This search targets a minimum direct gap of 0.52 eV (within 0.04 eV) for GaSb (zinc blende) by varying the thickness of a film with (110) faces. All runs use PBE in GPAW 26.7.0. The settings available to me were 4.4, 8.8, 13.2 and 17.6 Å, and I have no results in between.

I start at 4.4 Å and obtain 1.29 eV.

My first result, obtained at one limit of the settings, exceeded the target. With only one direction left to explore, I ran 13.2 Å next and obtained 0.55 eV. The result agrees with 0.52 eV within the tolerance, which concluded the search. In total I made two runs.